I sought, among 16 crystals that contain calcium, a crystal with an elastic constant C12 of 60.51 GPa within 3.00 GPa. The elastic constant C12 was computed with PET-OMat-S in UPET 0.3.1, one candidate at a time. The following table summarises the mean nearest-neighbour distance of each candidate, taken from calculations carried out earlier.

<table>
<tr><th>candidate</th><th>structure</th><th>mean nearest-neighbour distance (Å)</th></tr>
<tr><td>CaWO4</td><td>I4_1/a</td><td>1.9373</td></tr>
<tr><td>Ca4Mn2In2O11</td><td>P4/mmm</td><td>2.0898</td></tr>
<tr><td>Ba2Ca2HgPd3O8</td><td>P4/mmm</td><td>2.1899</td></tr>
<tr><td>CaCoNiAs2</td><td>I-4m2</td><td>2.5103</td></tr>
<tr><td>Na2CaIN</td><td>P4/mmm</td><td>2.6289</td></tr>
<tr><td>SrCaTe2</td><td>P4/mmm</td><td>3.2862</td></tr>
<tr><td>CaZnCd2O4</td><td>P3m1</td><td>2.1412</td></tr>
<tr><td>CaPbBi2</td><td>P4/mmm</td><td>3.4899</td></tr>
<tr><td>Ba3CaMn4O12</td><td>P-3m1</td><td>2.1157</td></tr>
<tr><td>CaCdO2</td><td>P-4m2</td><td>2.2472</td></tr>
<tr><td>BaCaLi2As2</td><td>P-3m1</td><td>2.8490</td></tr>
<tr><td>CaCuGeSe3</td><td>P-6</td><td>2.5688</td></tr>
<tr><td>CaSc2GeO6</td><td>Fm-3m</td><td>2.2121</td></tr>
<tr><td>CaCdGeSe3</td><td>P-6</td><td>2.7303</td></tr>
<tr><td>CaSiGe</td><td>R3m</td><td>2.6994</td></tr>
<tr><td>SrCaRu2O6</td><td>Fm-3m</td><td>2.1346</td></tr>
</table>

Among crystals that contain calcium, a larger mean nearest-neighbour distance has mostly gone together with a lower elastic constant C12 in earlier results, and I let this guide my choice. I began with CaCdGeSe3, for which the elastic constant C12 comes out as 47.33 GPa. This is too low, so I turned to a crystal with a smaller mean nearest-neighbour distance: CaCoNiAs2, whose mean nearest-neighbour distance is 2.5103 Å. It gives 37.10 GPa. With CaCoNiAs2 the value went the wrong way, against the expected tendency. Clearly the mean nearest-neighbour distance does not settle the matter alone, and the search goes on. Since the value falls short of the target, the next candidate should have a smaller mean nearest-neighbour distance. I chose SrCaRu2O6 (2.1346 Å) and obtained 110.06 GPa. The straight line through the previous two points meets the target at a mean nearest-neighbour distance near 2.3898 Å. I chose CaCdO2, at 2.2472 Å, as the nearest remaining candidate and found 57.23 GPa. On a linear estimate, the target corresponds to a mean nearest-neighbour distance of about 2.2402 Å. Among the candidates not yet tried, CaSc2GeO6 is closest with 2.2121 Å. Its result is 60.41 GPa. That matches the target of 60.51 GPa, and the search among the crystals is complete.